## Finding the biaxial strain in the (0001) plane that gives ZrHf2SeS5 (P3m1) a chosen strain normal to the plane

This example asks at which biaxial strain in the (0001) plane the strain normal to the plane of ZrHf2SeS5 (P3m1) equals -0.32 %, to within 0.07 %. We answer it by calculations in VASP 6.6.1 with r2SCAN+D3(BJ). Calculations are available only at the following settings: -1.5, -0.75, +0.75 and +1.5 %.

The search begins at -1.5 %, where the result is 0.65 %.

The value so far is too high. Since a crystal that is stretched in a plane usually gets thinner across it, the next setting should lie on the side this indicates, so we try +0.75 %. It gives -0.32 %. The search therefore ends after two runs, since the result is within the tolerance.